**Tuning the band gap of ScInN2 (R-3m) by varying the share of In replaced by Ga**

Which share of In replaced by Ga brings the band gap of ScInN2 (R-3m) to 1.81 eV within 0.02 eV? PBE runs in GPAW decide it. Relaxation of the structures was done earlier, with PBEsol. The settings are limited to 0, 33.3, 66.7 and 100 %.

At 100 % the result is 1.44 eV. Too low at the first run, which used the outermost setting. The next run therefore uses 33.3 % and gives 1.80 eV. This lies within tolerance. No further runs are needed.